Finding the biaxial strain in the (001) plane at which Ti2CdPb (Pmmm) has the desired mean nearest-neighbour distance

At what biaxial strain in the (001) plane does the mean nearest-neighbour distance of Ti2CdPb (Pmmm) reach 2.972 Å, within 0.002 Å? This is determined by calculations with PBE in the unnamed code. The runs are restricted to the settings -1.5, -0.75, 0, +0.75 and +1.5 %. Intermediate values cannot be computed.

At −1.5 %, the first calculation yields 2.985 Å.

The first value, obtained at the extreme setting, exceeds the target. Only one side is left open, and the next run, with −0.75 %, gives 2.981 Å.

From a straight line through the last two points, about +0.94 % is expected to meet the target. The nearest setting is +0.75 %, and it gives 2.967 Å.

The last two runs, joined by a straight line, point to about +0.21 %. At 0 %, the nearest setting available, the result is 2.975 Å.

No setting meets the tolerance. The target of 2.972 Å lies between the results for 0 % and +0.75 %, which are neighbouring settings, but neither result is close enough. The closer of the two is 0 %, with 2.975 Å. A straight line between the two results reaches the target at about +0.28 %.